## Selection among crystals that contain vanadium by longitudinal speed of sound

Among 15 crystals that contain vanadium we look for a crystal whose longitudinal speed of sound is 8.12 km/s to within 0.10 km/s. Each candidate is calculated separately with r2SCAN, using VASP.

The table below gives the volume per atom of every candidate, taken from earlier calculations.

| candidate | structure | volume per atom (Å³) |
|---|---|---|
| VAlFe2 | Heusler | 11.319 |
| VS | I4_1md | 13.157 |
| VIr | P4/mmm | 13.713 |
| MgVO2 | C2/m | 9.561 |
| VInO4 | Cmcm | 13.608 |
| VGaO4 | Cmcm | 11.525 |
| VMo3 | Fm-3m | 15.049 |
| VSe | WC type | 15.450 |
| Zr3VC4 | Pm-3m | 12.147 |
| MgVS2 | C2/m | 16.855 |
| VAl3 | I4/mmm | 14.415 |
| MgVSe2 | C2/m | 19.641 |
| VRu | Imma | 13.355 |
| V2W | cubic Laves | 14.098 |
| VC | rock salt | 8.925 |

For crystals that contain vanadium, earlier results suggest that a larger volume per atom usually comes with a lower longitudinal speed of sound, so the choice follows that trend.

1. We start with VC, which gives 10.38 km/s.
2. The result is above the target. The next candidate should have a larger volume per atom, and VS (volume per atom 13.157 Å³) gives 8.00 km/s.
3. Since the value falls short of the target, we turn to a crystal with a smaller volume per atom, VGaO4 (11.525 Å³). Its result is 6.65 km/s.
4. The result for VGaO4 departs from the expected trend and takes the value away from the target, so the volume per atom cannot be all that matters. The search continues. A candidate with a smaller volume per atom should bring the value up. The next one is MgVO2, whose volume per atom is 9.561 Å³, and it gives 8.64 km/s.
5. Joining the last two results by a straight line gives a volume per atom of about 10.074 Å³ for the target. Among those left, VAlFe2 is closest, at 11.319 Å³, and it gives 8.11 km/s.

With a result this close to 8.12 km/s, this crystal is the one looked for, and the search is complete.